Finding the biaxial strain in the (0001) plane that gives Al2SbP (P3m1) a target density

At which biaxial strain in the (0001) plane does the density of Al2SbP (P3m1) reach 3.569 g/cm³, within 0.010 g/cm³? Calculations with PBEsol in VASP 6.6.1 answer this. Calculations are available only at the following settings: -4.5, -3, -1.5 and 0 %.

The first run, at 0 %, gives 3.490 g/cm³. The value so far is too low. Since stretching a crystal usually lowers its density, the next run moves to −3 %, which gives 3.652 g/cm³.

The linear estimate from the last two runs is about −1.5 %. We take −1.5 %, the nearest setting available, and obtain 3.570 g/cm³. With this value inside the tolerance, no further runs are needed.

For reference, the runs are repeated below in the sequence in which they were performed.

```
strain (%)  density (g/cm³)
0                     3.490
−3                    3.652
−1.5                  3.570
```